The strain along [0001] under uniaxial stress at which Nb7Co6 (R-3m) has a volume per atom of 13.74 Å³ (tolerance 0.01 Å³) is determined from a series of PBEsol calculations with VASP 6.6.1. Calculations are available only at -1, -0.5, 0, +0.5 and +1 %.

At 0 %, the calculation yields 13.79 Å³. The result is too high. The next setting, -1 %, was taken on the side indicated by the fact that stretching a crystal usually gives it more volume. It gave 13.74 Å³. The deviation from the target 13.74 Å³ is within the tolerance, so the search stops here.